The aim is to identify, among 12 crystals that contain cadmium, one whose effective electron mass equals 0.20 mₑ within 0.02 mₑ. Each candidate is calculated separately in GPAW using r2SCAN.

The following table lists the minimum direct gap of the candidates, taken from previous calculations.

```
candidate                  minimum direct gap (eV)
CdGe2SnO7 (C2)                                2.76
Cd3HgSe2S2 (Cm)                               0.79
Mg2CdGe3O6 (Cm)                               1.74
MgCdTe2 (P3m1)                                1.85
ZnCd2HgS4 (P3m1)                              1.10
CdPbSe2 (P3m1)                                1.89
MgCdC2S6 (R-3)                                1.61
Cd3TeSe2 (Cmc2_1)                             0.71
LiCdF3 (cubic perovskite)                     5.33
CaZn6CdS8 (P-42m)                             2.46
CdPb2Te3 (P-3m1)                              1.12
Cd2Sn3O8 (C2/m)                               1.85
```

Previous results for crystals that contain cadmium suggest that the effective electron mass is mostly larger when the minimum direct gap is larger, and the candidates are chosen accordingly. The first candidate is Mg2CdGe3O6, whose effective electron mass comes out as 0.52 mₑ. Too high, so Cd3TeSe2 is tried next, with a smaller minimum direct gap of 0.71 eV. Its result is 0.09 mₑ. From the last two results, a linear estimate suggests a minimum direct gap of about 0.97 eV. The nearest candidate still available is ZnCd2HgS4, with a minimum direct gap of 1.10 eV. It returns 0.13 mₑ. This lies below the target. With its larger minimum direct gap of 1.61 eV, MgCdC2S6 is calculated next and gives 0.55 mₑ. A straight line through the last two results puts the target at a minimum direct gap of about 1.19 eV. Among the remaining candidates, CdPb2Te3 comes nearest, with 1.12 eV, and it gives 0.18 mₑ. With this result inside the tolerance, the crystal sought has been found after five runs.